### Selecting a crystal by band gap from crystals of space group Cm

Which of 13 crystals of space group Cm comes to a band gap of 5.04 eV, within 0.20 eV? Calculations with HSE03 in VASP, made one candidate at a time, answer this. I took the structures from an earlier relaxation with r2SCAN.

The following table gives the known mean atomic mass for every candidate.

```
candidate      mean atomic mass (u)
Al2PN                            25
Mg2SiGeO6                        25
ScAlIn2N4                        45
ScInO3                           42
Ga3AlN4                          37
In2PN                            69
Mg2TiSiO6                        22
KTlAg6Se4                       101
Y2AlIn3N6                        53
Al2GaInSbAsP2                    62
AlGa5In2As8                      75
Al4Ga3InN8                       34
Al2GaInSb2P2                     68
```

The choice was guided by earlier results for crystals of space group Cm, in which a higher mean atomic mass mostly came with a smaller band gap.

1. I began with Ga3AlN4, which gave 3.50 eV.
2. To bring the value up, I chose Mg2TiSiO6, whose mean atomic mass is lower at 22 u. Its result was 4.93 eV.

That places the crystal within the tolerance, and the search among the candidates ended there.